# A target volume per atom among crystals that contain tellurium

The aim is to find, among 14 crystals that contain tellurium, a crystal whose volume per atom comes to 33.0 Å³ within 0.5 Å³. The volume per atom of one candidate at a time is calculated with WC in SIESTA 5.4.2.

The following table lists the candidates together with their mean atomic masses, which were available beforehand.

| candidate | structure | mean atomic mass (u) |
|---|---|---|
| AgInTe2 | R3m | 119 |
| MgCdTe2 | R3m | 98 |
| Sn3Te2Se | I4/mmm | 115 |
| Sc2Ge2Te3S2 | Cm | 76 |
| MoTeS | F-43m | 85 |
| Mg7Te5SeS | Cm | 66 |
| Cd3TeS2 | I-4m2 | 88 |
| SnPb3Te4 | Pm-3m | 156 |
| SnPbTeS | R3m | 121 |
| NiTe | NiAs type | 93 |
| CuPTe2 | R-3m | 87 |
| Cd3TeSe2 | Immm | 104 |
| MgCd3Te4 | Amm2 | 109 |
| Zn5TeSeS3 | Imm2 | 63 |

Earlier results for crystals that contain tellurium show that those with a higher mean atomic mass mostly have a larger volume per atom, and this guided the choice of candidates.

A first calculation, for CuPTe2, returns 21.4 Å³. To bring the value up, the search turns to SnPb3Te4, which has a higher mean atomic mass of 156 u. Its result is 33.3 Å³. This crystal is therefore the one the search was looking for, found after two runs.